## Determination of the thickness of a film with (11-20) faces that yields a prescribed ionisation energy in Al2SbAs (R3m)

For Al2SbAs (R3m), the thickness of a film with (11-20) faces giving an ionisation energy of 5.057 eV within 0.002 eV is searched for, using PBE as implemented in VASP 6.6.1. The settings considered here are restricted to 6.3, 8.5, 10.6 and 12.7 Å.

A first calculation at 8.5 Å gives 5.052 eV. This value is too low, and a single run does not show in which direction to proceed, so a second run is made at 12.7 Å. It gives 4.939 eV. The direction of the previous step was incorrect. At 6.3 Å, on the other side, 5.057 eV is obtained. The result is therefore sufficiently close to the target of 5.057 eV, and no further runs were needed.